I looked for the pressure at which the volume per atom of ZnSnO2 (Pm) hits 13.7 Å³ (tolerance 0.2 Å³), using PBE in GPAW. Runs are only available at 0, 4, 8 and 16 GPa.

Starting at 16 GPa: 12.7 Å³. So far the result is too low. Because pressure lowers the volume per atom, the setting moves to 4 GPa, which gives 14.5 Å³. A straight line through the last two runs reaches the target at about 9.3 GPa. The nearest available setting is 8 GPa, which gives 13.7 Å³. That is close enough, so the search stops after three runs.